Target: a minimum direct gap of 0.38 eV within 0.05 eV, among 10 crystals of space group Imm2 that contain phosphorus. Each candidate is calculated in turn with PBE in the unnamed plane-wave code. For each candidate, the volume per atom from earlier calculations is as follows.

| candidate | volume per atom (Å³) |
|---|---|
| Al3As2P | 22.58 |
| Al2InAs2P | 24.35 |
| AlGa4P5 | 20.88 |
| AlIn2SbP2 | 27.45 |
| Al2GaAs2P | 22.62 |
| GaIn2P3 | 24.47 |
| Al5AsP4 | 21.37 |
| Al2GaAsP2 | 21.74 |
| Al4GaP5 | 20.89 |
| Ga5AsP4 | 21.40 |

The choice is guided by earlier results for crystals of space group Imm2 that contain phosphorus: where the volume per atom is larger, the minimum direct gap is mostly smaller.

First candidate: Al3As2P, giving 1.62 eV. Since the value is too high, the search moves to a larger volume per atom: AlIn2SbP2 (27.45 Å³), giving 0.18 eV. To bring the value up, GaIn2P3 with a smaller volume per atom (24.47 Å³) is calculated next: 0.66 eV. Volume per atom of the wanted crystal, as inferred from the results and the search rule: between 24.47 Å³ and 27.45 Å³. No untried candidate lies in this range, so the search stops here. The closest value, 0.18 eV, belongs to AlIn2SbP2.